**Finding a wanted bulk modulus among crystals of space group Cmm2**

Target: a bulk modulus of 118 GPa, within 5 GPa. Candidates: 9 crystals of space group Cmm2. Each is calculated with PET-OMAD-S in UPET, one at a time.

The volume per atom of each candidate is known from earlier calculations:

```
candidate     volume per atom (Å³)
TaNbMo2                     16.389
Hf2WMoSi8                   14.567
Sc3Al3Ga2As8                24.625
Ga2In2Sb3P                  29.062
ZnCd3Te2Se2                 29.516
Sc3Al3Ga2P8                 22.204
Sc3Al3Ga2N8                 12.026
TiVW2S8                     17.858
Zn3CdTe2Se2                 26.554
```

Earlier data on crystals of space group Cmm2 show a trend. A larger volume per atom mostly comes with a lower bulk modulus.

First candidate: Ga2In2Sb3P. Result: 50 GPa. Too low. Next is Sc3Al3Ga2P8, whose volume per atom is smaller at 22.204 Å³. The result is 75 GPa. The result falls short of the target. We move to TaNbMo2, with a smaller volume per atom of 16.389 Å³, and get 206 GPa. Too high. Next is TiVW2S8, whose volume per atom is larger at 17.858 Å³. The result is 117 GPa. This crystal matches the target. No further candidates are needed.